Screening crystals that contain scandium for a target formation energy

Which of 12 crystals that contain scandium has a formation energy of −1.5265 eV/atom, within 0.1000 eV/atom? To find out, the formation energy is calculated with PBE in CP2K 2026.2, one candidate at a time.

The table below gathers the mean nearest-neighbour distance of each candidate, taken from earlier calculations.

| candidate | mean nearest-neighbour distance (Å) |
|---|---|
| ScInGeTe4 (I-4m2) | 2.9527 |
| ScFePd (Imma) | 2.6568 |
| ScAlN2 (C2/m) | 2.1055 |
| ScZrTaV (Pmm2) | 2.8719 |
| YSc2In3N6 (C2/m) | 2.2867 |
| Sc2GeSeS3 (Imm2) | 2.5034 |
| ScGaO3 (Cm) | 1.9486 |
| Sc2AlInN4 (Pmm2) | 2.1846 |
| ScGa6InN8 (R-3m) | 2.1730 |
| Y2ScInN4 (R3m) | 2.3617 |
| LaScO3 (P3m1) | 2.1982 |
| YSc4Al3N8 (Pm) | 2.1535 |

Among crystals that contain scandium, the mean nearest-neighbour distance and the formation energy tend to rise together in earlier results, so a larger mean nearest-neighbour distance points to a higher formation energy. This helps decide where to look.

1. The search starts with ScGa6InN8, which gives −0.1887 eV/atom.
2. That is too high, so the next candidate should have a smaller mean nearest-neighbour distance: ScGaO3, with 1.9486 Å. It gives −2.6014 eV/atom.
3. On a linear estimate from the last two results, the target lies at a mean nearest-neighbour distance near 2.0486 Å. ScAlN2, with 2.1055 Å, is the closest of the remaining crystals and gives −1.5217 eV/atom.

That is within the tolerance, so this crystal is the one the search was looking for, found after three runs.